**A hunt through crystals that contain nitrogen for a target minimum direct gap**

Here the goal is a minimum direct gap of 3.35 eV, to within 0.08 eV, and the candidates are 10 crystals that contain nitrogen. Using LAK in VASP, we calculate them one at a time. For the geometry, an earlier relaxation with PBE was used.

What we already know is the mean atomic mass of each crystal:

| candidate | structure | mean atomic mass (u) |
|---|---|---|
| ZrSi4GeN8 | R3m | 27.7 |
| AlB3N4 | P3m1 | 14.4 |
| ZrSi5N8 | Pm | 24.6 |
| Sc2Al3InN6 | C2/m | 30.8 |
| HfSiGe3SnN8 | Pm | 46.8 |
| La3Ge2N3O4 | I-4m2 | 55.7 |
| Ga4InN5 | R3m | 46.4 |
| Al3GaIn4N8 | Cm | 45.1 |
| InN | rock salt | 64.4 |
| B2PN | R3m | 16.7 |

The choice is guided by a pattern seen earlier in crystals that contain nitrogen. Those whose mean atomic mass is higher mostly have a smaller minimum direct gap.

We start with Sc2Al3InN6, which comes out at 2.88 eV. That falls short of the target, which points to a lower mean atomic mass. The choice is ZrSi5N8, with a mean atomic mass of 24.6 u, and it comes out at 3.34 eV. This is the crystal we were looking for.